# Selecting from crystals of four elements by maximum zone-centre phonon frequency without LO shift

Among 12 crystals of four elements, one with a maximum zone-centre phonon frequency without LO shift of 700.6 cm⁻¹, within 20.0 cm⁻¹, is sought. Candidates are calculated one at a time with PET-OMAD-S in UPET 0.3.1.

The table below lists the mean nearest-neighbour distance of every candidate, taken from earlier calculations.

```
candidate   structure  mean nearest-neighbour distance (Å)
Sc8AlBN10        R-3m                               2.1599
Al2In6AsN7         Cm                               2.0804
Al3Ga3Sb5N       Pmm2                               2.5132
LuScInN3         Imm2                               2.2650
Cs2InAgCl6      Fm-3m                               2.7732
AlGa5PN5         P3m1                               1.9654
ZrSi3Ge2C2       P3m1                               2.1194
GaInBSb3         P3m1                               2.4897
Co2PtSnO4        C2/m                               1.9449
MgPbTeSe          R3m                               2.9076
TiAl7Rh3W        P312                               2.6627
Li6InAuS4         R-3                               2.3790
```

For crystals of four elements, earlier results show that a larger mean nearest-neighbour distance mostly goes with a lower maximum zone-centre phonon frequency without LO shift, and this guides the choice.

The first candidate is GaInBSb3, with a maximum zone-centre phonon frequency without LO shift of 528.7 cm⁻¹. The result is too low, which points to a smaller mean nearest-neighbour distance. The next candidate is therefore LuScInN3, with a mean nearest-neighbour distance of 2.2650 Å, and it gives 519.5 cm⁻¹. The rule of thumb fails for LuScInN3, whose result moved away from the target, so more than the mean nearest-neighbour distance is at work. The search goes on. Since the result is too low, AlGa5PN5 is taken next, with its smaller mean nearest-neighbour distance of 1.9654 Å. It gives 750.0 cm⁻¹. The last two results, joined by a straight line, point to a mean nearest-neighbour distance of about 2.0296 Å. Of the remaining crystals, Al2In6AsN7, with 2.0804 Å, is closest and gives 718.9 cm⁻¹. With this value inside the tolerance, the search is complete after four runs.